Finding a crystal with a given ionisation energy among films with (110) faces that contain bismuth

Which of 16 films with (110) faces that contain bismuth has an ionisation energy of 3.41 eV, within 0.10 eV? We calculate the ionisation energy with r2SCAN in the unnamed code, one candidate at a time.

For each candidate, the mean nearest-neighbour distance is known from earlier calculations, as shown in the table.

\begin{tabular}{lrrr}
\hline
candidate & crystal structure & film & mean nearest-neighbour distance (Å) \\
\hline
YNiBi(110) & half-Heusler & 9.0 Å & 2.66 \\
TlBi(110) & zinc blende & 4.8 Å & 2.96 \\
LiMgBi(110) & half-Heusler & 6.9 Å & 2.74 \\
Cd2Ge2BiAs3(110) & – & 8 Å, Bi at the surface & 2.50 \\
Ba2FeBiO6(110) & Fm-3m & 5.8 Å & 2.00 \\
LaBiTe2O(110) & P4/nmm & 8.5 Å & 2.64 \\
Bi2SeO6(110) & Ccce & 10.7 Å & 1.89 \\
NbBiO4(110) & Cmc2\_1 & 7.6 Å & 1.97 \\
ZrCoBi(110) & half-Heusler & 4.4 Å & 2.40 \\
CdSiBi2(110) & I-42d & 4.6 Å & 2.66 \\
GaBi(110) & zinc blende & 11.2 Å & 2.74 \\
Ga5Bi3Sb2(110) & – & 11 Å, Sb at the surface & 2.70 \\
LaNiBi(110) & half-Heusler & 9.4 Å & 2.63 \\
BiAsSe(110) & Pnma & 8.7 Å & 2.62 \\
Na3Bi(110) & Fm-3m & 10.8 Å & 3.16 \\
BaSrBiCl(110) & P4/mmm & 9.9 Å & 3.28 \\
\hline
\end{tabular}

To choose the next candidate, we use a trend seen in earlier results for films with (110) faces that contain bismuth: those with a larger mean nearest-neighbour distance mostly have a lower ionisation energy. For BaSrBiCl(110), our first candidate, the calculation gives 3.26 eV. The result is below the target. We therefore pick a crystal with a smaller mean nearest-neighbour distance, TlBi(110) (2.96 Å), and get 4.38 eV. A straight line through the last two results puts the target at a mean nearest-neighbour distance of about 3.24 Å. Of the remaining candidates, Na3Bi(110) (3.16 Å) comes nearest, and it gives 3.32 eV. This is within the tolerance, so this crystal is the one we were looking for.